The aim here is a band gap of 1.59 eV for PbO (P4/nmm), to within 0.02 eV, by adjusting the isotropic strain. Each trial is a calculation with PBE+D3(BJ) in the unnamed plane-wave code. It helps to keep in mind that the calculations cover just 0, +1.2, +1.8, +2.4 and +3 %, and nothing beyond these settings.

The first run, at 0 %, gives 1.27 eV. The first run already used a setting at one end of the available range, and its result came out too low. That leaves only settings on one side to try, so the next run uses +1.8 %. It gives 1.52 eV. A linear estimate from the last two runs puts the target near +2.30 %. The nearest setting we can use is +2.4 %, and it yields 1.59 eV. With this, the target of 1.59 eV is met within the tolerance, and no further runs are needed.

A summary of all these runs, in the order in which they were made, is given in the table.

| strain (%) | band gap (eV) |
|---|---|
| 0 | 1.27 |
| 1.8 | 1.52 |
| 2.4 | 1.59 |